At which biaxial strain in the (001) plane does the in-plane stress of CsScCl4 (P4_2/nmc) reach 0.15 GPa, within 0.03 GPa? Calculations with PBEsol in Quantum ESPRESSO are used to find out. Runs can be done only at -2, -1, +1 and +2 %, and at no other settings.

The first run, at -1 %, gives -0.16 GPa. The current value is too low. It is known that more stretching needs more tensile stress, so +2 % is the sensible next setting. It gives 0.24 GPa.

The last two runs, joined by a straight line, suggest about +1.3 %. At +1 %, the nearest setting on offer, the result is 0.14 GPa. Close enough to 0.15 GPa, so no further runs are needed.

Below is a summary of all runs, in the same order in which they were carried out.

| strain (%) | in-plane stress (GPa) |
|---|---|
| -1 | -0.16 |
| 2 | 0.24 |
| 1 | 0.14 |